We searched for the share of K replaced by Rb that brought the volume per atom of K3Ta3B2O12 (P-62m) to 13.27 Å³, within 0.01 Å³, using PBEsol calculations performed with SIESTA 5.4.2. The grid of settings comprised 0, 33.3, 66.7 and 100 % only.

The first run, at 100 %, gave 13.35 Å³. A value that was too high came from the first run, which used an extreme setting. The remaining settings all lay on one side, so 33.3 % was taken next, with a result of 13.18 Å³.

The straight line through the previous two runs crossed the target at about 69 %. At 66.7 %, the setting nearest to this, the value was 13.27 Å³. This agreed with the target of 13.27 Å³ within the tolerance, and no more runs were needed after three runs.